We ask at which share of Tl replaced by Ag the bulk modulus of MgTl (CsCl type) reaches 45 GPa, within 2 GPa, and answer with PBEsol calculations in VASP 6.6.1. Runs are available at 0, 25, 75 and 100 % and at no other setting.

Our first run uses 75 % and returns 64 GPa. This is too high, and one run does not show which way to go, so we try 0 % next. It gives 40 GPa.

The linear estimate from the last two runs points to about 16 %, so we run at 25 %, the closest available setting. It yields 46 GPa. With this the search reaches 45 GPa within the tolerance and stops.